**A crystal with the wanted band gap among crystals of space group Pmn2_1 that contain iodine**

Goal: find which of 9 crystals of space group Pmn2_1 that contain iodine has a band gap of 1.34 eV, within 0.03 eV. Candidates are calculated one at a time with PBE+D3(BJ) in VASP.

Known volume per atom of the candidates, from earlier calculations:

```
candidate  volume per atom (Å³)
Sb2TeSI2                 31.648
Bi2IClO2                 22.597
Sb2SeSI2                 29.803
Bi2Se2ICl                29.891
BiSbSe2I2                31.329
Bi2S2ICl                 27.509
BiSbS2I2                 29.341
As2SeSI2                 27.170
Sb2S2IBr                 27.441
```

The choice is guided by earlier results for crystals of space group Pmn2_1 that contain iodine: there, a larger volume per atom mostly means a smaller band gap.

BiSbS2I2 comes first and gives 1.56 eV. The result is above the target, so the next candidate has a larger volume per atom. BiSbSe2I2, at 31.329 Å³, gives 1.35 eV. This crystal fits the target within tolerance, so the search stops here.